**The minimum direct gap of SiC (P6_3mc) as a function of shear strain between [0001] and [1-100]: work so far**

Using MGGAC in VASP, we search for the shear strain between [0001] and [1-100] that brings the minimum direct gap of SiC (P6_3mc) to 4.104 eV, accepting any result within 0.005 eV. We did not relax the structures with the same method. They had been relaxed with HSE06 before these calculations. The calculations can be done at 0, +1.5, +3 and +4.5 % and at no other settings.

The first run, at 0 %, gives 4.148 eV.

The first run already used the setting at the end of the range, and its value came out too high. Only settings on one side remain, so the next run used +3 %, which gave 4.101 eV. This lies close enough to the target value of 4.104 eV, so no further runs are needed.